We searched for the biaxial strain in the (0001) plane that gave Si5Sn (P3m1) a volume per atom of 22.02 Å³, within 0.03 Å³. The calculations used LDA in GPAW 26.7.0. The available settings were -1, -0.5, 0, +0.5 and +1 %. No others could be used.

A first run at +0.5 % came out at 21.92 Å³. We had a value that was too low. The physics was clear: stretching a crystal usually gives it more volume. So +1 % came next. Its result was 22.09 Å³. Results for the neighbouring settings +0.5 % and +1 % bracketed the target of 22.02 Å³. Neither was close enough. The best was +1 %, with 22.09 Å³. A straight line between the two results hit the target at about +0.79 %. No setting was found.